The question here is at which pressure the volume per atom of MgTe (P4_2/mnm) reaches 34.8 Å³, within 0.1 Å³, and we answer it with PET-MAD-S 1.6 calculations in UPET. We're limited here, because the only settings available for a run are 0, 0.5, 1 and 1.5 GPa.

First we try 1.5 GPa. That gives 33.8 Å³. The value so far is too low, and since pressure lowers the volume per atom, the next setting to try is 0.5 GPa, which gives 34.8 Å³. This lands close enough to 34.8 Å³, so we are done after two runs.